Matching a target static permittivity within crystals that contain selenium

Among 9 crystals that contain selenium, the aim is to find one whose static permittivity is 7.0, within 0.2. Each candidate is calculated in turn with LDA using VASP 6.6.1. For each candidate, the band gap is already known from earlier calculations:

| candidate | structure | band gap (eV) |
|---|---|---|
| SrSe | rock salt | 1.88 |
| Zn2SeS | P-4m2 | 1.59 |
| MgSe | zinc blende | 2.56 |
| Li3PSe2S2 | Fmm2 | 2.19 |
| Na2Se | antifluorite | 2.05 |
| MgZn2Se3 | P3m1 | 1.47 |
| Th2SeN2 | I4/mmm | 1.69 |
| Zn4SeS3 | P-43m | 1.83 |
| K2CdSe2O6 | R-3m | 3.98 |

Earlier results for crystals that contain selenium show that those with a larger band gap mostly have a lower static permittivity. This guides the choice of the next candidate.

The first candidate is Zn4SeS3, with a static permittivity of 9.1. Since the value is too high, the search turns to a larger band gap, choosing Na2Se (2.05 eV). It gives 6.9. With this result the target is met, and the search among the crystals is complete.